On the thickness of a film with (11-20) faces required for a chosen ionisation energy in AlGaAsP (P3m1)

At which thickness of a film with (11-20) faces does the ionisation energy of AlGaAsP (P3m1) come to 5.558 eV, within 0.020 eV? This question is addressed by r2SCAN calculations performed with VASP 6.6.1. The settings considered here are limited to 3.9, 5.9, 7.9 and 9.8 Å.

An initial run at 7.9 Å yields 5.670 eV. With the result too high and only one point available, the trend cannot be inferred, so we also calculate at 3.9 Å, obtaining 5.930 eV. As the last step went the wrong way, a run on the other side, at 9.8 Å, is made. This yields 5.545 eV. As this matches 5.558 eV within the tolerance, the procedure is complete after three runs.